**Finding the biaxial strain in the (110) plane that gives ZnO (zinc blende) a chosen maximum zone-centre phonon frequency without LO shift**

Sought: the biaxial strain in the (110) plane at which ZnO (zinc blende) has a maximum zone-centre phonon frequency without LO shift of 466.22 cm⁻¹, within 3.00 cm⁻¹. Calculations with LDA in SIESTA. Runs are possible only at -4.5, -3, -1.5 and 0 %.

Run 1 at 0 %: 426.49 cm⁻¹.

Since the first run, at an extreme setting, fell short, the remaining candidates all lie on one side. −1.5 % gives 445.89 cm⁻¹.

The last two runs, joined by a straight line, put the target near −3.1 %. At −3 %, the closest setting available: 465.63 cm⁻¹.

That matches 466.22 cm⁻¹ within tolerance, and the search stops here, after three runs.